At which share of Ga replaced by Al does Ga2O3 (C2/m) reach a mean nearest-neighbour distance of 1.8538 Å, within 0.0040 Å? PET-MAD-S 1.6 calculations in UPET 0.3.1 answer this. Only the settings 0, 25, 50, 75 and 100 % are available for runs.

The run at 0 % comes out at 1.8618 Å.
Since the first run, at an end setting, already gave a value that is too high, only one side is left. Next: 25 %, giving 1.8521 Å.
The target of 1.8538 Å is met within the tolerance, and the search stops here.